### Target shear modulus: candidates from crystals that contain gallium

Which of these 11 crystals that contain gallium comes to a shear modulus of 19.9 GPa within 4.0 GPa? Candidates are taken one at a time, with PET-OMAD-S calculations in UPET. The table below gives the volume per atom of every candidate, taken from earlier calculations.

```
candidate     structure  volume per atom (Å³)
GaAlP2            P-4m2                  20.3
Sc3AlGaN5          Cmcm                  10.4
Ga3In2As4P          R3m                  24.4
GaIr2Sn           P-6m2                  17.7
GaIn2As2N          Imm2                  21.4
Al3GaO6              R3                   8.8
GaCuSiSe4           I-4                  22.6
Sc3GaInN5          Imm2                  11.1
GaIn4Sb3As2         R3m                  30.8
Al4Ga2Sb3As3         Cm                  25.7
Sc3GaN4            Cmmm                  10.7
```

The choice is steered by earlier results for crystals that contain gallium, in which volume per atom and shear modulus mostly move in opposite directions, a larger volume per atom going with a lower shear modulus.

A first run on Al3GaO6 returns a shear modulus of 133.3 GPa. Since that is too high, Al4Ga2Sb3As3 is run next for its larger volume per atom (25.7 Å³). It gives 31.0 GPa. Too high. Moving to a larger volume per atom, we try GaIn4Sb3As2 (30.8 Å³), which gives 21.6 GPa. This crystal meets the target of 19.9 GPa, so no further candidates need checking.